This search looks for the strain along [100] under uniaxial stress at which the transverse strain of HfTiSi2 (Pmc2_1) equals 0.49 %, with a tolerance of 0.10 %. The calculations are done with CHGNet 0.3.0 in the chgnet package. Results can be obtained at -2.4, -1.2, +1.2 and +2.4 %, but not at intermediate settings.

Starting at +1.2 %, the calculation returns −0.52 %. The value so far is too low. Since a crystal that is stretched in one direction usually shrinks across it, the next setting is −2.4 %. It gives 0.99 %.

A linear estimate from the last two results puts the target near −1.2 %. The closest setting available, −1.2 %, gives 0.47 %. This is within the tolerance, and the search ends.